At what pressure is the density of Ca2N (R-3m) equal to 2.423 g/cm³, within 0.009 g/cm³? We answer with PBEsol runs in the unnamed plane-wave code. Only the settings 0, 1, 2 and 3 GPa can be used for runs.

A first run at 0 GPa yields 2.249 g/cm³. With the value too low and given that pressure raises the density, the search moves to 2 GPa. Result: 2.370 g/cm³.

Drawing a straight line through the last two points puts the target near 2.9 GPa. We run the nearest setting, 3 GPa, and get 2.425 g/cm³. This is within the tolerance, and the search stops here, after three runs.